# Mean nearest-neighbour distance search among crystals that contain platinum

Which of 12 crystals that contain platinum has a mean nearest-neighbour distance of 2.46 Å within 0.03 Å? Candidates calculated in turn with r2SCAN using VASP 6.6.1.

Candidates with their known mean atomic mass:

```
candidate           mean atomic mass (u)
PtO2 (rutile)                      75.69
Co2NiPt (Pmmm)                     92.91
PtS (zinc blende)                 113.57
PdPtSiGe (Pmc2_1)                 100.55
Sr2PtSeO6 (C2/m)                   54.53
NiPtAs4 (P2_1/c)                   92.24
Pt6PbSb (P4/mmm)                  187.43
In7Pt3 (Im-3m)                    138.90
Nb3Pt2Mo3 (R32)                   119.59
Co3PtRuSi10 (Imm2)                 50.25
PdPtAsI (P3m1)                    125.83
Sr2Pd3Pt (R-3m)                   114.93
```

Among crystals that contain platinum, those with a higher mean atomic mass have mostly had a larger mean nearest-neighbour distance in earlier results, so the search uses mean atomic mass as a guide. Run 1, In7Pt3: mean nearest-neighbour distance 2.80 Å. Above target. The next candidate, Co2NiPt, has a lower mean atomic mass of 92.91 u and returns 2.45 Å. This is the crystal sought. Search closed.